The question here is which of 9 crystals of space group P6/mmm has a maximum atomic spin moment of 1.971 μB to within 0.050 μB. We calculate the maximum atomic spin moment candidate by candidate with PBEsol, using SIESTA. The density of states near the Fermi level of each candidate is known from earlier calculations and is listed below.

<table>
<tr><th>candidate</th><th>DOS within 0.2 eV of the Fermi level (states/eV per atom)</th></tr>
<tr><td>Mn3Ge2Sn</td><td>0.465</td></tr>
<tr><td>CrB2</td><td>0.848</td></tr>
<tr><td>MnB2</td><td>0.314</td></tr>
<tr><td>NiPd</td><td>1.598</td></tr>
<tr><td>CaNi5</td><td>1.222</td></tr>
<tr><td>LaCo5</td><td>1.558</td></tr>
<tr><td>Mn3Ge2Pb</td><td>0.463</td></tr>
<tr><td>Mn3ZnGe2</td><td>0.983</td></tr>
<tr><td>Mn3CdGe2</td><td>0.652</td></tr>
</table>

Among crystals of space group P6/mmm, a higher density of states near the Fermi level has mostly gone together with a smaller maximum atomic spin moment in earlier results. This trend guides which candidate we try next.

The search starts with LaCo5, which gives 1.423 μB. Since the value is too low, the next candidate should have a lower density of states near the Fermi level. We chose CaNi5, with 1.222 states/eV per atom, and found 0.476 μB. Against expectation, the value for CaNi5 moved away from the target, so the density of states near the Fermi level is only part of the picture. We continue nonetheless. Being below the target, this calls for a candidate with a lower density of states near the Fermi level. Mn3Ge2Pb, at 0.463 states/eV per atom, gives 1.983 μB. This is within the tolerance of the target value, so this crystal is the one we were looking for, found after three runs.